Which of the crystals with the zinc-blende structure has the wanted density?

We look for a crystal among 10 crystals with the zinc-blende structure whose density is 3.195 g/cm³, within 0.100 g/cm³. The density is calculated with PBE+SOC, using the unnamed code, for one candidate after the other.

We already have the mean atomic mass for all candidates, as listed below.

```
candidate  mean atomic mass (u)
CdS                       72.23
BaS                       84.70
GaGe                      71.18
HgTe                     164.09
PbS                      119.63
CdSe                      95.69
SnTe                     123.16
CuI                       95.22
AlN                       20.49
CdTe                     120.00
```

Earlier results for crystals with the zinc-blende structure show that those with a higher mean atomic mass mostly have a higher density. We use this to guide the choice of the next candidate. The first candidate is GaGe, with a density of 4.857 g/cm³. That is too high. Moving to a lower mean atomic mass, we take AlN, whose mean atomic mass is 20.49 u. Its result is 3.189 g/cm³. The search ends here, as this crystal matches what we were looking for.